**Which of the crystals that contain chromium has the wanted volume per atom**

The task is to find, among 11 crystals that contain chromium, one with a volume per atom of 25.2 Å³, give or take 0.5 Å³. Each candidate is calculated in turn with rev-vdW-DF2 in VASP. For every candidate, the mean atomic mass is already known:

| candidate | mean atomic mass (u) |
|---|---|
| NbCrTe4 (P2/m) | 109 |
| TaCrTe4 (P2/m) | 124 |
| Cr2TeCl2O (Pmm2) | 53 |
| CrSbO3 (P4mm) | 44 |
| CrPI (P-6m2) | 70 |
| CrS2 (Pa-3) | 39 |
| VCrTe4 (P2/m) | 102 |
| CrMoSe4 (P-6m2) | 77 |
| CrPtTe4 (P2/m) | 126 |
| CrFeBr3Cl3 (R3) | 57 |
| CrWO6 (P4/n) | 41 |

Past calculations on crystals that contain chromium point to a trend. A higher mean atomic mass mostly comes with a larger volume per atom. This guides the choice of candidates. We start with CrFeBr3Cl3. The calculation gives 24.6 Å³. The result is too low. The next pick is CrPI, with a higher mean atomic mass of 70 u. It returns 24.1 Å³. With CrPI, the value went the wrong way. The mean atomic mass clearly does not tell the whole story. We continue. Since the value is below the target, the next choice is CrMoSe4, whose mean atomic mass is higher at 77 u. The result is 19.7 Å³. The result for CrMoSe4 moved away from the target, against the rule of thumb. So the mean atomic mass is not all that counts. The search goes on. We're below the target, so we pick NbCrTe4, whose mean atomic mass of 109 u is higher. That gives 26.1 Å³. A linear estimate from the last two results points to a mean atomic mass near 104 u. The closest remaining candidate is VCrTe4, with 102 u. Its result is 25.2 Å³. This crystal matches 25.2 Å³ closely enough. The search is over.